This search finds the pressure for which the volume per atom of La2TiFeS6 (Fm-3m) equals 18.37 Å³ within 0.06 Å³. Calculations: PET-OMAD-S, UPET. Calculations exist for 0, 1.5, 3, 4.5 and 6 GPa and for no other settings.

At 0 GPa, the first run gives 18.95 Å³.

So far the result is too high. We know that pressure lowers the volume per atom. This points to 1.5 GPa, which gives 18.68 Å³.

The linear estimate is about 3.2 GPa. We use 3 GPa, the nearest setting, and obtain 18.37 Å³.

This lies within the tolerance of the target. The search took three runs.